At which biaxial strain in the (10-10) plane does the maximum zone-centre phonon frequency without LO shift of LiTaO3 (R3c) reach 915.4 cm⁻¹, to within 1.0 cm⁻¹? Calculations with PBEsol in the unnamed plane-wave code answer the question. The available runs cover -1.6, -0.8, 0, +0.8 and +1.6 % and nothing in between.

Starting from +0.8 %, the calculation gives 897.5 cm⁻¹. To see which way the value moves after a first result that is too low, we add a run at 0 % and obtain 903.4 cm⁻¹.

Drawing a straight line through the last two points puts the target near -1.63 %. The closest setting we can use is -1.6 %, and it yields 915.0 cm⁻¹. With the target reached within the tolerance, no further runs are needed. In total the search took three runs.